## Screening crystals that contain antimony for a target band gap

We have 15 crystals that contain antimony and want one with a band gap of 0.8 eV, allowing 0.1 eV. Calculations with G0W0@PBEsol in VASP are made for one candidate at a time. We did not relax the structures with the same method: that step had already been done with PBE.

The following table gives the mean atomic mass of all candidates, known before the search begins.

```
candidate    structure  mean atomic mass (u)
InAlSb2          P-4m2                  96.3
Al3GaSb2As2       Fmm2                  68.0
KSbS2             R-3m                  56.2
Zr2Co2SbAs         R3m                  82.8
K2NbSbO6         Fm-3m                  38.9
Na2AuSb           Cmcm                  91.2
Na3Li3Sb2         P3m1                  41.7
Al4SbAs3          Amm2                  56.8
Na4Au2SbAs        Amm2                  85.3
Na3SbS4          I-43m                  39.9
Li2TaSbO6         P4/m                  41.3
Na3SbSe3S          R3m                  57.5
Na3SbSe4         I-43m                  63.3
Al2GaSb2As          Pm                  73.7
Al4SbAs2P           Cm                  51.3
```

Earlier results for crystals that contain antimony show that those with a higher mean atomic mass mostly have a smaller band gap. We use this to guide the choice. Our first candidate, KSbS2, has a band gap of 1.6 eV. The value lies above the target. Moving to a higher mean atomic mass, we calculate Al2GaSb2As, whose mean atomic mass is 73.7 u, and get 1.0 eV. A linear estimate from the last two results points to a mean atomic mass of about 79.5 u. Of those left, Zr2Co2SbAs is nearest at 82.8 u. It gives 1.3 eV. The result for Zr2Co2SbAs moved away from the target, against the rule of thumb, so the mean atomic mass is not all that counts. We continue the search. Since we are above the target, we choose a crystal with a higher mean atomic mass. InAlSb2, at 96.3 u, gives 0.8 eV. That is close enough to the target of 0.8 eV, so this crystal is our answer.